We want the biaxial strain in the (100) plane that brings the band gap of AlGa5N6 (Cm) to 1.228 eV, allowing 0.040 eV either way. Calculations with RPBE in SIESTA settle this. The workflow supports runs at 0, +1.5, +3 and +4.5 % and at no other settings.

To begin with, we calculate at +3 % and get 1.504 eV.

That is too high, and one run does not tell us which way to go, so we try a second run at 0 %. It gives 1.989 eV.

Drawing a straight line through the last two results puts the target at about +4.7 %. We run at +4.5 %, the closest setting available, and get 1.248 eV.

That is inside the tolerance for a target of 1.228 eV, so we stop after three runs.